Which of 10 crystals of space group R3 has a density of 5.8 g/cm³, within 0.1 g/cm³? The density is calculated for one candidate at a time, with MACE-MPA-0 in MACE.

The mean atomic mass is already available for each candidate. It is shown in the table.

| candidate | mean atomic mass (u) |
|---|---|
| Ni2CuTeO6 | 40 |
| Zn2GePbO6 | 51 |
| LuY2ScO6 | 49 |
| ScIn3O6 | 49 |
| Cr3FeO6 | 31 |
| MgZnCd2Sn4O12 | 49 |
| Al4CoNi3 | 43 |
| Co3RuSi4 | 49 |
| Be4InAu3 | 93 |
| ScGa2InO6 | 40 |

Earlier results for crystals of space group R3 suggest a rule. A higher mean atomic mass mostly comes with a higher density. Candidates were chosen with this in mind. The first calculation, for ScIn3O6, gives 6.2 g/cm³. The result is above the target. So the next candidate has a lower mean atomic mass: Al4CoNi3, at 43 u. It gives 5.8 g/cm³. The crystal meets the condition. The search took two runs.